# A crystal with the wanted band gap among crystals that contain aluminium

Which of 10 crystals that contain aluminium has a band gap of 1.62 eV, within 0.09 eV? We calculate the band gap for one candidate at a time, with LDA in GPAW. Relaxation of the structures was done earlier, with PBE.

The mean atomic mass of each candidate is already known:

| candidate | structure | mean atomic mass (u) |
|---|---|---|
| ScAlO3 | C2/m | 23.99 |
| AlGa4N5 | Cm | 37.59 |
| Ga3AlN4 | Pmc2_1 | 36.52 |
| MgMn6AlGa2As3 | P-6m2 | 57.32 |
| AlInSe3 | R3c | 75.74 |
| Al2Ga2Sb3As | Fmm2 | 79.20 |
| Al2In3As5 | Imm2 | 77.30 |
| AlIn3Bi4 | P-43m | 150.92 |
| TaAl7Rh3W | P312 | 71.87 |
| Al6As5P | P31m | 47.29 |

Earlier results for crystals that contain aluminium show that those with a higher mean atomic mass mostly have a smaller band gap. This guides the choice.

Run 1, TaAl7Rh3W: 0.00 eV.

Below target. The next candidate, Ga3AlN4, has a lower mean atomic mass of 36.52 u and gives 2.34 eV.

A straight line through the last two results meets the target at a mean atomic mass of about 47.40 u, so we calculate Al6As5P, the nearest remaining at 47.29 u, and get 1.65 eV.

That matches the target of 1.62 eV, so this crystal is the one sought. The search ends after three runs.